Which of 13 crystals of three elements has a linear thermal expansion coefficient at 300 K of 23 ×10⁻⁶/K, within 1 ×10⁻⁶/K? To answer this, the linear thermal expansion coefficient at 300 K was calculated for one candidate at a time with PBEsol in VASP 6.6.1. Listed below is the shear modulus for each candidate, as known from earlier calculations.

| candidate | shear modulus (GPa) |
|---|---|
| Sn3PbSe4 (Pm-3m) | 30 |
| MgZnSe2 (Cm) | 19 |
| ScCu2Si2 (I4/mmm) | 73 |
| GaAl3As4 (P-4m2) | 40 |
| ScAlCu2 (Heusler) | 53 |
| LiGaSe2 (I-42d) | 17 |
| YSc3Sb4 (Pm-3m) | 37 |
| Al3AsP2 (P3m1) | 44 |
| B3P2N (Imm2) | 190 |
| Na8Se3S (Pm-3m) | 16 |
| TiSO (P2_13) | 61 |
| CsRb3Cl4 (Pm-3m) | 8 |
| Mo3PC2 (R32) | 186 |

Earlier results for crystals of three elements show that those with a higher shear modulus mostly have a smaller linear thermal expansion coefficient at 300 K. This trend guided the choice of candidates.

Calculation starts with TiSO, which gives 6 ×10⁻⁶/K. Since the value is below the target, the next choice is CsRb3Cl4, whose shear modulus is lower at 8 GPa. The result is 38 ×10⁻⁶/K. A straight line through the last two results puts the target at a shear modulus of about 33 GPa. Of the remaining candidates, Sn3PbSe4 comes nearest (30 GPa) and gives 23 ×10⁻⁶/K. Hence this crystal is the one being looked for, and no further candidates need to be examined.